Which of these 9 crystals that contain tellurium has a maximum zone-centre phonon frequency without LO shift of 433.2 cm⁻¹, within 9.0 cm⁻¹? To find out, we calculate the maximum zone-centre phonon frequency without LO shift candidate by candidate, with PET-OMat-S+D3(BJ) in UPET 0.3.1.

For every candidate the mean atomic mass is known in advance, as listed below.

| candidate | mean atomic mass (u) |
|---|---|
| Hg3TeS2 (P3m1) | 132.25 |
| Sb2Te2S (R3m) | 106.16 |
| As3PTe6 (Pm) | 102.13 |
| Hg2TeSe (P-4m2) | 151.94 |
| Mg3Zn3Te5S (P3m1) | 78.26 |
| Sb4Te5Se (R-3m) | 120.40 |
| Bi4Sb2Te9 (C2/m) | 148.52 |
| WMoTeS3 (Pm) | 83.93 |
| AlGa2InTe4 (P3m1) | 98.96 |

The choice is guided by what earlier results show for crystals that contain tellurium. Within this group, a higher mean atomic mass mostly comes with a lower maximum zone-centre phonon frequency without LO shift. We start the search with Hg3TeS2 and obtain 268.1 cm⁻¹. That lies below the target, so we look for a lower mean atomic mass. The choice is WMoTeS3, whose mean atomic mass is 83.93 u, and the result is 427.8 cm⁻¹. With 427.8 cm⁻¹, WMoTeS3 meets the target of 433.2 cm⁻¹. In total, two runs were needed.